For V3Si (Pm-3n), the goal is a lattice parameter a of 4.6580 Å within 0.0020 Å, and the share of V replaced by Cr that gives it is sought through r2SCAN calculations in the unnamed code. Runs are possible at 0, 4.17, 8.33 and 16.67 % only, so the answer has to be one of these settings.

With the setting at 4.17 %, the first result is 4.6687 Å. A second run at 8.33 % is needed, because the value is too high and one point alone does not show the direction. It gives 4.6592 Å. This is within the tolerance, and the search ends after two runs.